**Selection among crystals that contain hafnium by quasiparticle mass enhancement**

Which of 10 crystals that contain hafnium has a quasiparticle mass enhancement of 1.179, within 0.009? The quasiparticle mass enhancement is calculated with PBEsol+DMFT in w2dynamics 1.1.5 on the bands of Quantum ESPRESSO 7.5, one candidate at a time. The crystal structures were relaxed beforehand with PBEsol. The DMFT results are for the paramagnetic state at 600 K.

For each candidate, the table lists the maximum instantaneous d-shell moment obtained in earlier calculations.

\begin{tabular}{lr}
\hline
candidate & max. instantaneous moment of a d shell (μB) \\
\hline
HfTiRu3 (P4mm) & 1.60 \\
HfAlPd2 (P4/mmm) & 0.74 \\
HfAlPd2 (Heusler) & 0.78 \\
HfV3C4 (Pm-3m) & 1.74 \\
HfAlPd2 (I4/mmm) & 0.79 \\
HfPdSi (Pnma) & 0.80 \\
HfTiCu3 (P4mm) & 1.69 \\
Hf8Cr (I4/mmm) & 2.10 \\
Zr2HfVS8 (C222) & 1.94 \\
Zr2HfTiN2 (Amm2) & 1.50 \\
\hline
\end{tabular}

The choice is guided by a trend seen in earlier results for crystals that contain hafnium: where the maximum instantaneous d-shell moment is larger, the quasiparticle mass enhancement is mostly larger. First, HfAlPd2 (P4/mmm) is calculated, with a quasiparticle mass enhancement of 1.008. A candidate with a larger maximum instantaneous d-shell moment should bring the value up. The next one is HfPdSi, whose maximum instantaneous d-shell moment is 0.80 μB, and it gives 1.008. The value is too low. Moving to a larger maximum instantaneous d-shell moment, we calculate HfTiRu3, whose maximum instantaneous d-shell moment is 1.60 μB, and obtain 1.185. With a result this close to 1.179, this crystal is the one looked for, and the search is complete.